Searching crystals of space group P4mm for a wanted density of states near the Fermi level

We search 8 crystals of space group P4mm for one with a density of states near the Fermi level of 1.04 states/eV per atom, allowing 0.04 states/eV per atom either way. Each candidate is calculated on its own, with vdW-DF in SIESTA. A different method, PBEsol, was used earlier to relax the crystal structures.

The mean atomic mass is already known for every candidate. Here it is:

```
candidate   mean atomic mass (u)
AlCoCuRu                   62.63
FeCo2Ni3                   58.30
FeNi3Pd2                   74.13
Ta3Mo3N4                   88.67
Ta3V3N4                    75.17
Fe4Co2NiPd                 63.29
Mn2FeNi3                   56.97
Ta3W3N4                   115.04
```

We can use a trend seen in earlier results for crystals of space group P4mm. Those with a higher mean atomic mass mostly have a lower density of states near the Fermi level, which tells us where to look. Our first candidate, Ta3W3N4, gives 0.27 states/eV per atom. Since the result is too low, the next candidate should have a lower mean atomic mass. We take Ta3Mo3N4 (88.67 u) and get 0.31 states/eV per atom. We are below the target, which points to a lower mean atomic mass. The next candidate is FeCo2Ni3, with a mean atomic mass of 58.30 u, and it gives 1.07 states/eV per atom. This is the one we were after, with the target of 1.04 states/eV per atom met, and the search ends after three runs.